The aim here is to find the biaxial strain in its plane at which the mean nearest-neighbour distance of C (single layer) equals 1.3876 Å to within 0.0040 Å. The calculations use PBEsol as implemented in VASP 6.6.1. Calculations are available only at -3, -1.5, 0, +1.5 and +3 %.

Beginning at 0 %, the calculation returns 1.4208 Å.

So far the value is too high. It is known that stretching a crystal usually moves its atoms apart. The next run accordingly used -3 % and obtained 1.3781 Å.

The target lies between the results at -3 % and 0 %, so the next run is made at -1.5 %, which lies between them. It gives 1.3995 Å.

The search ends without a suitable setting. The target 1.3876 Å lies between the results for the neighbouring settings -3 % and -1.5 %, but neither falls within the tolerance. The closest is -3 %, with 1.3781 Å, and a straight line between the two results reaches the target at about -2.3 %.